Finding the share of Co replaced by Pt that gives Ti3Co3Si2Ge (P-62m) a chosen lattice parameter c

Let's find the share of Co replaced by Pt at which the lattice parameter c of Ti3Co3Si2Ge (P-62m) hits 3.7589 Å, within 0.0040 Å. We use CP2K with PBE for each run. The settings we can run are 0, 33.3, 66.7 and 100 %, and those are the only ones available to us.

First we try 66.7 %. The result is 3.8166 Å. The result is too high, and we need a second point to know which way to move. At 0 % we get 3.7601 Å. That meets the target: at 0 % the value is 3.7601 Å, close enough to 3.7589 Å. It took two runs in total.